The density of ZrAl3 (I4/mmm) should come to 4.49 g/cm³, within 0.01 g/cm³. The question is which pressure achieves this. Runs with PET-OMAD-S in UPET 0.3.1 are used to find out. The search is limited to 0, 2.5, 5 and 7.5 GPa. Runs cannot be made at any other setting.

At 0 GPa, the first calculation gives 4.19 g/cm³. So far the result is too low. Since pressure raises the density, the search moves to 5 GPa. That run gives 4.40 g/cm³. The last two runs define a straight line. It meets the target near 7.1 GPa. The run is made at 7.5 GPa, the nearest setting, and gives 4.49 g/cm³. That is close enough to 4.49 g/cm³. No further runs are needed.

The table lists all runs described above. They appear in the order they were made.

```
pressure (GPa),density (g/cm³)
0,4.19
5,4.40
7.5,4.49
```